# A survey of crystals that contain arsenic for a chosen density

Out of 14 crystals that contain arsenic, we look for a crystal whose density comes to 4.554 g/cm³, allowing 0.200 g/cm³. Its density is computed candidate by candidate with SevenNet-l3i5 in SevenNet 0.13.0. The following table gives the known mean atomic mass of each candidate.

```
candidate   structure  mean atomic mass (u)
Ga5InSbAs5       P3m1                    80
BaAsBr             Cc                    97
B6Sb3AsP2        P31m                    47
NbAsO5             Cc                    35
Ca3AsPO8          R3m                    27
GaIn3As2N2         Pm                    74
KZnAs        P6_3/mmc                    60
In2AsP           P3m1                    84
Hf5MnAs4         C2/m                   125
In8As3P5           Pm                    81
In2SbAs          P4mm                   107
AlAs         wurtzite                    51
Mo3AsP2           R32                    71
Ga6Sb3As2P       P31m                    80
```

For crystals that contain arsenic, earlier results suggest that the mean atomic mass and the density tend to rise together: a higher mean atomic mass mostly comes with a higher density. This guides the choice of candidates.

1. The search begins with In2AsP, which yields 4.967 g/cm³.
2. That result is too high, so a crystal with a lower mean atomic mass comes next: Ga5InSbAs5, whose mean atomic mass is 80 u. It gives 5.156 g/cm³.
3. The result for Ga5InSbAs5 moved away from the target, against the rule of thumb, so the mean atomic mass is clearly not all that counts. The search continues nonetheless. Since the value lies above the target, we turn to a crystal with a lower mean atomic mass, namely Mo3AsP2 with 71 u, and obtain 7.715 g/cm³.
4. Contrary to the rule of thumb, Mo3AsP2 takes us further from the target. The mean atomic mass evidently does not decide everything, and we carry on. Being above the target, the result points toward a lower mean atomic mass, so we calculate Ca3AsPO8 (27 u) and find 3.621 g/cm³.
5. The linear estimate based on the two most recent results is a mean atomic mass of about 37 u. NbAsO5 comes closest among the remaining crystals, at 35 u, and gives 4.656 g/cm³.

This crystal is therefore the one the search was looking for.